Here the pressure is varied until the volume per atom of Mg3Cu2Cl2O4 (I4/mmm) lies within 0.1 Å³ of 11.8 Å³. Every run uses PET-OMAD-S and the program UPET 0.3.1. The calculations can be carried out only at the following settings: 0, 3, 6 and 12 GPa.

Starting at 0 GPa, the result is 13.3 Å³. Our value is too high at this stage. Since pressure lowers the volume per atom, the next setting to try is 6 GPa, and it gives 11.6 Å³. The runs at 0 GPa and 6 GPa bracket the target. A run at 3 GPa, inside that interval, yields 11.9 Å³. The run at 3 GPa, giving 11.9 Å³, satisfies the condition, and the search ends after three runs. If we interpolate between the calculated points, exactly 11.8 Å³ corresponds to about 4.00 GPa.